The target is a mean nearest-neighbour distance of 2.7950 Å for SrAl4 (I4/mmm), with an accepted deviation of 0.0003 Å. The required thickness of a film with (100) faces is found from a series of r2SCAN calculations in VASP 6.6.1. Calculations can be performed only at 6.6, 8.8, 11 and 13.2 Å.

The first run is made at 13.2 Å and gives 2.7944 Å.

The first run was made at the extreme setting of the range, and the value obtained there was too low. Only settings on one side remain, so 11 Å is run next. It gives 2.7951 Å.

Since 2.7951 Å, obtained at 11 Å, is within the accepted tolerance, 11 Å is taken as the result of the search.